The question here is at which pressure the volume per atom of NiAuSe2 (Amm2) reaches 19.480 Å³, within 0.080 Å³. Calculations with PBEsol in VASP answer it. Since the calculations can only be done at 0, 1.5, 3, 4.5 and 6 GPa, the question really comes down to which of these settings gets closest.

The first run, at 3 GPa, gives 19.844 Å³. The current result is too high, and pressure lowers the volume per atom. Putting those two together, the next setting to try was 6 GPa. It gave 19.057 Å³.

If the value changed linearly, the target would be reached near 4.4 GPa. So the next run is at 4.5 GPa, the nearest setting available, giving 19.442 Å³. That is within the tolerance, so the search stops here.